### Control of the mean nearest-neighbour distance of Zn2TeSe (P-4m2) through the biaxial strain in the (001) plane

At which biaxial strain in the (001) plane does the mean nearest-neighbour distance of Zn2TeSe (P-4m2) come to 2.493 Å, within 0.001 Å? We answered this with PBEsol calculations in GPAW 26.7.0. Only -3.6, -2.4, -1.2 and 0 % are available as settings for the runs.

A first calculation at -3.6 % yields 2.476 Å. It is known that stretching a crystal usually moves its atoms apart. The result so far was too low, so the next setting was -1.2 %. This gave 2.493 Å. The result is close enough to 2.493 Å, so no further runs were needed.